The question: which of 8 crystals that contain caesium has an elastic constant C33 of 39.66 GPa, within 9.00 GPa? The elastic constant C33 is calculated with LDA in the unnamed plane-wave code, for one candidate at a time. Earlier calculations give the mean nearest-neighbour distance of each candidate. They are listed below.

| candidate | structure | mean nearest-neighbour distance (Å) |
|---|---|---|
| Cs2GeI5Br | I4mm | 2.93 |
| Cs2TaNbO6 | P4/mmm | 2.20 |
| CsRb2TaO8 | I-42m | 1.84 |
| Cs2PdC2 | P-3m1 | 2.18 |
| Cs3TaO8 | I-42m | 1.86 |
| Cs2RbTaS8 | I-42m | 2.40 |
| Cs2RbTaO8 | I-42m | 1.85 |
| Cs2TiI5Br | I4mm | 2.92 |

Among crystals that contain caesium, a larger mean nearest-neighbour distance mostly goes with a lower elastic constant C33. We use this to choose the next candidate.

First up is Cs2TaNbO6, with a result of 399.34 GPa. A larger mean nearest-neighbour distance should bring the value down. So we try Cs2GeI5Br, at 2.93 Å. The result is 23.84 GPa. The last two results, joined by a straight line, point to a mean nearest-neighbour distance of roughly 2.90 Å. Next: Cs2TiI5Br (2.92 Å), result 23.53 GPa. So Cs2TiI5Br moved us away from the target. The rule of thumb fails here, and the mean nearest-neighbour distance is not the whole story. The search goes on. A smaller mean nearest-neighbour distance should bring the value up. So we try Cs2RbTaS8, at 2.40 Å. The result is 45.08 GPa. This crystal meets the target of 39.66 GPa. The search is complete.